## Bulk modulus of MgAl2C2 (P-3m1) as a function of strain along [11-20] under uniaxial stress

The aim is to find the strain along [11-20] under uniaxial stress at which MgAl2C2 (P-3m1) has a bulk modulus of 139.63 GPa within 0.60 GPa, using PBEsol calculations in Quantum ESPRESSO. Runs are available only at -1, 0, +1 and +2 %.

We begin at 0 % and obtain 138.32 GPa.

Too low, but one run gives no direction. A second run at -1 % yields 141.14 GPa. The target of 139.63 GPa lies between the results for the neighbouring settings -1 % and 0 %, but neither is within the tolerance. The closest is 0 %, with 138.32 GPa. A straight line between the two results reaches the target at about -0.5 %.